This section searches for the strain along [100] under uniaxial stress that brings the transverse strain of AlGa6As5P2 (Cm) to -0.17 %, within 0.03 %. All runs use SevenNet-l3i5 in SevenNet. We can only run the calculations at -1, -0.5, +0.5 and +1 %.

The search starts at +1 %, where the result is -0.33 %. So far the result is too low. We know that a crystal that is stretched in one direction usually shrinks across it. This points to +0.5 %, which yields -0.17 %. Since the value is within the tolerance, the search ends.